We run VASP 6.6.1 with PBEsol on Al2O3 (R-3c) and change the pressure until the minimum direct gap lands on 6.5 eV, within 0.1 eV. Here the calculations cover 0, 5, 10 and 15 GPa and no other settings.

We begin with 0 GPa, which gives 6.0 eV.

Starting at an end of the range, we get a value that is too low. That leaves one direction to search in. 10 GPa comes next and gives 6.5 eV.

We now hit 6.5 eV within the tolerance, which finishes the search after two runs.